### Finding the strain along [110] under uniaxial stress that gives GaBN2 (P-4m2) a chosen volume per atom

At what strain along [110] under uniaxial stress does the volume per atom of GaBN2 (P-4m2) come to 8.44 Å³, within 0.01 Å³? I answered this with PBEsol calculations in VASP. The calculations were limited to the settings -1, 0, +1 and +2 %. Any answer therefore refers to one of these values rather than to a point in between.

Starting at 0 % gives a value of 8.36 Å³.

It is known that stretching a crystal usually gives it more volume. As the result up to this point was too low, this pointed towards +1 %, which gave 8.39 Å³.

A linear estimate from the last two runs puts the target at roughly +2.7 %, so the next run was at +2 %, the closest setting available. It gives 8.43 Å³.

The result is within the tolerance of the target, so the search finished after three runs.